We used the unnamed code with r2SCAN to work out which strain along [111] under uniaxial stress gave TiN (rock salt) a Drude plasma energy of 7.786 eV, allowing 0.005 eV either way. Only the settings 0, +0.8, +1.6 and +2.4 % are admissible for the calculations.

At 0 %, the starting point, the calculation gave 7.859 eV. That first run, at the outermost setting, gave a value that was too high. Nothing lay past it, so we went the other way to +0.8 %, and the result was 7.827 eV. From the last two runs, a linear estimate gave about +1.83 %. We could not run exactly there, so we took +1.6 % and got 7.786 eV. That was within the tolerance, so we stopped there.

For reference, this is every run we made, listed in the order we made them.

| strain (%) | Drude plasma energy (eV) |
|---|---|
| 0 | 7.859 |
| 0.8 | 7.827 |
| 1.6 | 7.786 |